## Setting the lattice parameter c of Si2Ge2Sn (Cm) by share of Ge replaced by C

We want the share of Ge replaced by C at which Si2Ge2Sn (Cm) has a lattice parameter c of 5.702 Å, give or take 0.030 Å. I used PBEsol in VASP to find it. The settings available to me are 0, 25, 50 and 75 %, and nothing in between.

At 75 %, the first result is 5.160 Å.

Since the first run already used a setting at the end of the range, there was nowhere to go but back. Its value had been too low. I moved to 50 %. That run gives 5.546 Å.

Still short of the target, though in the right direction. At 25 % the result is 5.554 Å.

That step went the right way but not far enough. So I went further, to 0 %. It gives 5.713 Å.

That is within the tolerance, so the search stops here.

An interpolation between the runs places exactly 5.702 Å near 1.7 %.